For LiCu2Si (Heusler), the pressure is sought at which the change in volume per atom comes to −10.70 % (within 0.40 %). The runs use LDA in Quantum ESPRESSO. The accessible settings are limited to 5, 10, 15 and 20 GPa.

First run: 5 GPa, giving −3.09 %. With the first run at the edge of the range already too high, the remaining candidates all lie on one side. The next is 10 GPa, with −5.99 %. By a straight line through the last two points, the target lies at about 18.1 GPa. 20 GPa is nearest and gives −10.77 %. This lies within the tolerance of the target, so no further run is needed. Total: three runs.